Which of 15 crystals of space group P-6m2 has a Fermi velocity of 4.29 ×10⁵ m/s, to within 0.10 ×10⁵ m/s? We calculate the Fermi velocity for one candidate at a time, using SCAN in VASP. These calculations start from crystal structures that had been relaxed with another method, namely PBE.

We can make use of the mean atomic mass, which is known for every candidate and given in this table.

```
candidate	mean atomic mass (u)
HfWC2	97
TaWN2	98
SrInP	78
ZnGeN2	42
HfNbC2	74
Co2CuAg	72
TiWC2	64
TiCo2Ag	68
Ni3Pt	93
VWN2	66
ZrMoN2	54
Cu2TeSe	83
NbCrC2	42
TaVC2	64
TiTaC2	63
```

Earlier results for crystals of space group P-6m2 show that those with a higher mean atomic mass mostly have a higher Fermi velocity. We use this to guide our choice. The search starts with HfNbC2, for which we obtain 3.20 ×10⁵ m/s. We are below the target, so we go to Cu2TeSe, whose mean atomic mass is higher at 83 u. This gives 6.33 ×10⁵ m/s. A straight line through the last two results puts the target at a mean atomic mass of about 77 u. Of the crystals left, SrInP comes nearest, with 78 u, and it gives 5.61 ×10⁵ m/s. Let us take stock after three runs. The results and the rule we followed both point to mean atomic mass between 74 u and 78 u for the crystal we are looking for. Unfortunately, no untried candidate lies in that window, and so we stop. For the record, HfNbC2 came closest, with 3.20 ×10⁵ m/s.